# Selection of a crystal with a prescribed formation energy from crystals of space group P-4

This entry documents a search among 14 crystals of space group P-4 for a formation energy of -2.59 eV/atom (tolerance 0.10 eV/atom), evaluating candidates individually with PBEsol in VASP.

The mean nearest-neighbour distance of each candidate is known from earlier calculations and is listed below.

```
candidate       mean nearest-neighbour distance (Å)
Sc2CuAgCl8                                     2.33
Sr3CaHf2Sn2O12                                 2.15
Ti3SnSe8                                       2.40
ZnHgSiSe2S2                                    2.29
TaNb2PO10                                      1.72
Hf3SnSe8                                       2.51
AlAgSeS                                        2.37
TaNb2AsO10                                     1.78
ZnSnAsP                                        2.43
Ti3SnO8                                        1.81
Na6AsPSe8                                      2.54
TiSi3O8                                        1.64
La3Sc2Al2BiO12                                 2.03
TlCuSeS                                        2.39
```

The choice of candidate is guided by earlier results for crystals of space group P-4: where the mean nearest-neighbour distance is larger, the formation energy is mostly higher as well.

Calculated first, ZnHgSiSe2S2 has a formation energy of -0.47 eV/atom. The value is above the target. Next comes a crystal with a smaller mean nearest-neighbour distance: TaNb2PO10, at 1.72 Å. Its result is -2.60 eV/atom. As the result falls within the tolerance, this crystal is the one the search was for.